The task is to find the thickness of a film with (001) faces at which the minimum direct gap of Li2O (Pnma) reaches 3.895 eV, within 0.008 eV. We answer it with HSE06 calculations in the unnamed code. Here the available settings are 5.8, 8.7, 11.7 and 14.6 Å, and results exist for no others.

We begin at 8.7 Å and obtain 3.828 eV. The result falls short of the target, and one run cannot tell us which way to go. A second run at 14.6 Å gives 3.914 eV.

The target falls between what 8.7 Å and 14.6 Å gave, so 11.7 Å comes next and gives 3.894 eV. With this result inside the tolerance, the search is finished.